Which of 8 films with (10-10) faces has a maximum atomic spin moment of 1.8 μB, within 0.1 μB? This is answered by calculating the maximum atomic spin moment of one candidate at a time, with PBE in GPAW. The following table collects the density of states near the Fermi level of the candidates, as found in earlier calculations.

```
candidate           crystal structure                     film  DOS within 0.2 eV of the Fermi level (states/eV per atom)
CrSb(10-10)                 NiAs type                    3.5 Å                                                        1.0
TiCrS2(10-10)                   P-3m1                   11.7 Å                                                        0.6
CoCu(10-10)                     P-3m1                    8.7 Å                                                        0.7
MnZnTe2(10-10)                  P-3m1                   10.7 Å                                                        0.4
Cr3Ge3Te4S2(10-10)                  –   11 Å, S at the surface                                                        0.4
NbMnAs2(10-10)                  P-3m1                    9.3 Å                                                        0.7
VP(10-10)                   NiAs type                    8.1 Å                                                        0.8
TiAgGe(10-10)                       –  12 Å, Ag at the surface                                                        0.8
```

Among films with (10-10) faces, earlier results suggest that the maximum atomic spin moment mostly falls as the density of states near the Fermi level rises. The search uses this to choose the next candidate.

For the first candidate, VP(10-10), the calculation gives 0.7 μB. The last result is too low, so a crystal with a lower density of states near the Fermi level is next: CoCu(10-10), whose density of states near the Fermi level is 0.7 states/eV per atom. It gives 1.8 μB. It matches the target of 1.8 μB, so the search ends here.